## Dependence of the mean nearest-neighbour distance of SnPbO3 (cubic perovskite) on pressure

The question is which pressure gives SnPbO3 (cubic perovskite) a mean nearest-neighbour distance of 2.23 Å, allowing 0.01 Å. It is settled by PBE calculations in GPAW. The data cover the settings 0, 3, 6 and 9 GPa and no others.

The first run, at 9 GPa, gives 2.19 Å. It is known that pressure usually brings the atoms closer together. With the current value too low, the next run uses 3 GPa and yields 2.21 Å. A further step in the same direction, to 0 GPa, returns 2.23 Å. Here the result is close enough to 2.23 Å to fall within the tolerance, which ends the search.